# Searching among point defects in crystals that contain hafnium for a crystal with a chosen gap between filled and empty levels

This search looks among 9 point defects in crystals that contain hafnium for a gap between filled and empty levels of 3.833 eV within 0.100 eV. Each candidate is calculated in turn with PBEsol in GPAW. From earlier calculations, distance to the site's neighbours is already known for each candidate:

```
candidate  crystal structure                                         defect  mean distance to neighbours (Å)
Hf3Se2S4                   –                                8.33% Br, sheet                             2.80
HfTiO4                  Pmma                                       12.5% Pd                             2.01
HfSnO4                  Cmmm                      F-doped, cell of 24 atoms                             2.25
HfTi3O8                 Cmmm                                        6.25% N                             2.03
HfSe2                      –                                7.14% Br, sheet                             2.80
HfO2                P4_2/nmc  25% Si, +3% biaxial strain in the (001) plane                             1.70
Zr3HfO8                 Pmm2                     Ti-doped, cell of 24 atoms                             1.88
HfS2                       –              Se-doped, sheet, cell of 36 atoms                             2.66
HfC                   P6_3mc                                          25% V                             1.99
```

Guiding the choice is a rule from earlier results for point defects in crystals that contain hafnium: as distance to the site's neighbours rises, gap between filled and empty levels mostly falls.

The first candidate is HfTiO4 with 12.5% Pd, with a gap between filled and empty levels of 1.412 eV.

Too low. Next is Ti-doped Zr3HfO8, whose distance to the site's neighbours of 1.88 Å is smaller, with a result of 3.350 eV.

The value lies below the target. A candidate with a smaller distance to the site's neighbours is needed. HfO2 with 25% Si, at 1.70 Å, gives 3.799 eV.

That matches 3.833 eV closely enough, so the search stops after three runs.